Finding the biaxial strain in the (001) plane that gives FeNi (Cm) a chosen density

We want to find the biaxial strain in the (001) plane at which FeNi (Cm) has a density of 8.54 g/cm³, give or take 0.02 g/cm³. To do so, we run calculations with PET-OMat-S in UPET 0.3.1. Only the following settings can be computed: -2, -1, 0, +1 and +2 %.

The first run, at +1 %, gives 8.38 g/cm³. It is known that stretching a crystal usually lowers its density. Because the result obtained so far is too low, the next run uses 0 %, and it yields 8.46 g/cm³. A straight line through the last two runs reaches the target at about -1.0 %. The nearest available setting is -1 %, which gives 8.54 g/cm³. With this, the target of 8.54 g/cm³ is met within the tolerance, and no further runs are needed.